We search for the biaxial strain in the (0001) plane that sets the volume per atom of AlGa2InO6 (R3) to 10.65 Å³ within 0.01 Å³. Each run uses PBE in VASP. Calculations are available only at -0.5, 0, +0.5 and +1 %.

We begin with 0 %, which gives 10.51 Å³. The result to date is too low. The next step follows from the fact that stretching a crystal usually gives it more volume. Setting +0.5 % gives 10.58 Å³. We draw a straight line through the last two results. It reaches the target at about +1.00 %. At +1 %, the nearest option, we obtain 10.65 Å³. The search is complete after three runs, as this result lies within the tolerance.